Adjusting biaxial strain in its plane to reach a chosen mean nearest-neighbour distance in Hf3TaSe2S6 (single layer)

Here the biaxial strain in its plane is varied until the calculated mean nearest-neighbour distance of Hf3TaSe2S6 (single layer) lies within 0.002 Å of 2.532 Å. All runs use PBEsol in GPAW. The available settings are 0, +1.5, +3 and +6 %, and runs at any other setting are not possible.

At +1.5 %, the starting point, the result is 2.528 Å.
The value obtained so far is too low. Because stretching a crystal usually moves its atoms apart, the search moves to +6 %, which gives 2.557 Å.
With the target enclosed by the runs at +1.5 % and +6 %, a setting in between, +3 %, is chosen next. It gives 2.538 Å.
No available setting meets the tolerance. The target of 2.532 Å lies between the results of the neighbouring settings +1.5 % and +3 %, but both miss it by too much. Of the two, +1.5 % comes closest with 2.528 Å, and linear interpolation places the target at roughly +2.1 %.